## Searching films with (11-20) faces for a wanted ionisation energy

Our aim was to find a candidate among 16 films with (11-20) faces with an ionisation energy within 0.070 eV of 5.612 eV. The calculations were done one crystal at a time in GPAW with WC. The geometries were relaxed first, using r2SCAN, and then kept fixed for these calculations.

Earlier calculations give us the band gap of each candidate, listed in the following table.

| candidate | crystal structure | film | band gap (eV) |
|---|---|---|---|
| ZnCdTeSe(11-20) | R3m | 4.3 Å | 2.08 |
| GePb3C2(11-20) | P3m1 | 5.9 Å | 0.41 |
| Sn3Te2Se(11-20) | P-3m1 | 4.4 Å | 1.02 |
| ZnHgSeS(11-20) | P3m1 | 8.1 Å | 1.40 |
| CaZn2P2(11-20) | P-3m1 | 6.0 Å | 0.79 |
| B3AsP2(11-20) | P3m1 | 8.1 Å | 0.52 |
| MgHg2S3(11-20) | P3m1 | 8.2 Å | 1.36 |
| MgBeHgS3(11-20) | P3m1 | 7.7 Å | 1.91 |
| MgPbSe2(11-20) | R-3m | 6.1 Å | 0.18 |
| YTlS2(11-20) | R-3m | 7.9 Å | 1.84 |
| CaBe2As2(11-20) | P-3m1 | 5.8 Å | 1.10 |
| HfSiC2(11-20) | P3m1 | 6.7 Å | 1.14 |
| B3SbAs2(11-20) | P3m1 | 7.0 Å | 0.40 |
| In3AsP2(11-20) | P3m1 | 8.4 Å | 1.09 |
| GaInAsN(11-20) | P3m1 | 5.6 Å | 0.46 |
| MgHgTeSe(11-20) | R3m | 4.4 Å | 2.09 |

Earlier results for films with (11-20) faces show that those with a larger band gap mostly have a higher ionisation energy. We used this to guide which candidate to try.

First we calculated YTlS2(11-20): 4.802 eV.

That falls short of the target. Moving to a larger band gap, we tried MgHgTeSe(11-20) at 2.09 eV, which gives 5.658 eV.

That is close enough, so this is the one.